I searched 10 crystals of space group P-3m1 for a minimum direct gap of 2.10 eV, with a tolerance of 0.10 eV, calculating one candidate at a time with PBE in CP2K 2026.2. The table below lists the mean nearest-neighbour distance of every candidate, as known from earlier calculations.

```
candidate  mean nearest-neighbour distance (Å)
SiGe3                                     2.46
BaCd2As2                                  2.91
Ce2ZrO6                                   2.27
LaIn2N3                                   2.45
SrZn2As2                                  2.69
Sc2O3                                     2.11
Li2ScRhO4                                 1.86
Mg2PbSe2S                                 2.81
MgPb2F6                                   2.32
HfTiO4                                    1.85
```

I chose the next candidate using a trend from earlier results: for crystals of space group P-3m1, a larger mean nearest-neighbour distance mostly means a smaller minimum direct gap. For MgPb2F6, my first candidate, the minimum direct gap is 4.72 eV. Since the value is too high, the next choice is BaCd2As2, whose mean nearest-neighbour distance is larger at 2.91 Å. The result is 0.16 eV. A straight line through the last two results puts the target at a mean nearest-neighbour distance of about 2.66 Å. Of the candidates left, SrZn2As2 comes nearest with 2.69 Å, and it gives 0.26 eV. The value is too low, so LaIn2N3 is tried next for its smaller mean nearest-neighbour distance of 2.45 Å. It gives 0.68 eV. Going through my results again, the search rule says the crystal I want should have a mean nearest-neighbour distance somewhere from 2.32 Å to 2.45 Å. I checked the candidates I haven't run yet, and none of them lands there. The closest value I have is 0.68 eV, for LaIn2N3, so I'll leave the search at that.